### Identifying a crystal with a chosen formation energy among crystals of space group Imm2

We search 10 crystals of space group Imm2 for one with a formation energy of -1.055 eV/atom to within 0.080 eV/atom, computing each candidate in turn with PBE in Quantum ESPRESSO.

The table lists each candidate with its known mean atomic mass.

| candidate | mean atomic mass (u) |
|---|---|
| Al3SbAsP | 51.43 |
| CaZrSi2Pb2 | 100.31 |
| MnCrSe2 | 66.22 |
| Al3SbP2 | 44.11 |
| ZrNb2Ru2N5 | 54.92 |
| Ga2Sb3As2P3 | 74.75 |
| ScAlBi2O6 | 58.59 |
| LiNO2 | 13.24 |
| Mg4Zn3O7 | 28.95 |
| GaIn2As2N | 77.20 |

Guided by earlier results for crystals of space group Imm2, in which the formation energy is mostly higher where the mean atomic mass is higher, the search proceeds accordingly.

The search begins with GaIn2As2N. Its calculated formation energy is -0.027 eV/atom.

Since the value lies above the target, we choose Al3SbP2, a crystal with a lower mean atomic mass (44.11 u). It returns -0.437 eV/atom.

The result exceeds the target. We turn to Mg4Zn3O7, whose mean atomic mass is lower at 28.95 u, and obtain -2.085 eV/atom.

No remaining candidate has a mean atomic mass in the expected range of 28.95 u to 44.11 u, a range that follows from the results and the search rule together. The search therefore stops after three runs. The closest result is -0.437 eV/atom, for Al3SbP2.